Which pressure gives Ni3PdSi2 (P-3m1) a density of 8.120 g/cm³? A deviation of up to 0.010 g/cm³ is accepted. The density is calculated with PBE in VASP. Only 0, 1.5, 3, 4.5 and 6 GPa are open to calculation.

At 0 GPa, the result is 7.875 g/cm³. The value so far is too low. Since pressure raises the density, the next setting is 1.5 GPa. It gives 7.939 g/cm³. Assuming a straight line through the last two runs, the target falls at about 5.7 GPa. The nearest setting, 6 GPa, gives 8.119 g/cm³. Close enough to the target of 8.120 g/cm³. The search ends after three runs.